Screening of crystals that contain zinc for a given formation energy

Among 12 crystals that contain zinc, a crystal with a formation energy of -2.468 eV/atom, within 0.100 eV/atom, is sought. Candidates are calculated one after another with MACE-MPA-0, using MACE. The following table gives, for each candidate, the mean nearest-neighbour distance taken from earlier calculations.

| candidate | structure | mean nearest-neighbour distance (Å) |
|---|---|---|
| Mg3ZnO4 | P3m1 | 1.989 |
| ZnCuGe2O6 | R3 | 1.924 |
| Zn2TeSe | R-3m | 2.747 |
| Ta3Nb3Zn4 | Amm2 | 2.562 |
| ZnInPt6 | P4/mmm | 2.791 |
| Zn4HgSe2S3 | R3m | 2.415 |
| Zn2Al3InO8 | R-3m | 1.969 |
| Mn2ZnFeC | P4/mmm | 2.074 |
| ZnCd3O4 | P-6m2 | 2.205 |
| ZnBeTeSe | P1 | 2.392 |
| HgZnTe2 | P3m1 | 2.738 |
| MgZnSiGeO6 | R3 | 1.864 |

In earlier results for crystals that contain zinc, the formation energies and mean nearest-neighbour distances mostly rise together: a larger mean nearest-neighbour distance goes with a higher formation energy. The search draws on this. The first candidate is ZnInPt6, with a calculated formation energy of -0.344 eV/atom. Since the value exceeds the target, the next candidate should have a smaller mean nearest-neighbour distance. The calculation for Mg3ZnO4, whose mean nearest-neighbour distance is 1.989 Å, gives -2.457 eV/atom. This crystal is therefore the one sought, and the search ends here.